The elastic constant C11 of 13 crystals that contain copper is calculated one candidate at a time, with PBEsol in the unnamed plane-wave code, until one reaches 218.93 GPa within 7.00 GPa. Values of the volume per atom, taken from earlier calculations, are listed for all candidates.

```
candidate      structure  volume per atom (Å³)
Zn2CuAg           P4/mmm                 13.72
CoCuSn2            P-3m1                 17.27
Ga2CuO4           spinel                 10.31
InCuAg2            I-4m2                 16.42
AlGaCu2O4          P-3m1                 10.40
InCuSn2           P4/mmm                 22.20
Ti2Al2Cu2PdPt      P-4m2                 14.07
CuGeAsSe             R3m                 21.45
Cu4W                I4/m                 12.26
Al3CuRu2          P4/mmm                 13.12
Al2CuAgS4            I-4                 19.31
Cu3Pd3Sn2          P-6m2                 14.89
GaCuC2O6             R-3                  9.35
```

The choice is guided by earlier results for crystals that contain copper: a larger volume per atom usually comes with a lower elastic constant C11. For Zn2CuAg, the first candidate, the elastic constant C11 is 140.33 GPa. The result lies below the target, so GaCuC2O6 is tried next, as its volume per atom is smaller (9.35 Å³). It gives 231.91 GPa. The last two results, joined by a straight line, suggest a volume per atom of about 9.97 Å³. The nearest candidate still available is Ga2CuO4 at 10.31 Å³. It gives 214.74 GPa. The result is within the tolerance. This crystal is the one sought, found after three runs.